### Setting the volume per atom of ScMn4Al8 (I4/mmm) by variation of strain along [100] under uniaxial stress

At which strain along [100] under uniaxial stress does the volume per atom of ScMn4Al8 (I4/mmm) reach 14.76 Å³, within 0.01 Å³? This is determined by calculations with MACE-MPA-0 in MACE. No settings other than 0, +0.5, +1 and +1.5 % can be run.

The search begins at 0 %, which gives 14.61 Å³.

The value so far is too low. Since stretching a crystal usually gives it more volume, the next setting was taken on the side this indicates: +1 %, which gave 14.71 Å³.

The linear estimate is about +1.50 %. Nearest setting: +1.5 %. Result: 14.76 Å³.

The value is within the tolerance, and the search was stopped here, after three runs.